The question is which of 14 crystals that contain selenium has a band gap of 1.263 eV within 0.200 eV. To answer it, we calculate the band gap with DD-r2SCANH in VASP 6.6.1, taking the candidates one by one. All crystal structures had first been relaxed with HSE06+D3, and the calculations were then carried out on those structures. For each candidate the mean atomic mass is already known, as the following table shows.

```
candidate,structure,mean atomic mass (u)
Se2C,Pnma,56.7
Se2C,Pa-3,56.7
InSe,P6_3/mmc,96.9
Se2C,Pbcn,56.7
H4SeCN2,Pmc2_1,15.4
H4SeCN2,P2_12_12,15.4
WSe2,P6_3/mmc,113.9
Bi2Te2Se,R-3m,150.4
MoSe2,P6_3/mmc,84.6
Se2C,Cmce,56.7
Ga8Se5S3,P3m1,65.6
Bi2TeSe2,R-3m,140.7
SnSe2,CdI2 type,92.2
GaSe,P-6m2,74.3
```

Since earlier results for crystals that contain selenium mostly pair a higher mean atomic mass with a smaller band gap, we can use the mean atomic mass to steer the search among these candidates. The search opens with H4SeCN2 (P2_12_12), whose calculated band gap is 5.415 eV. Since the result is too high, WSe2 comes next. Its mean atomic mass of 113.9 u is higher. The calculation gives 1.516 eV. As the last result is too high, we pick Bi2TeSe2, whose mean atomic mass of 140.7 u is higher, and find 1.296 eV. The result lies close enough to the target of 1.263 eV, and this crystal is therefore the one sought.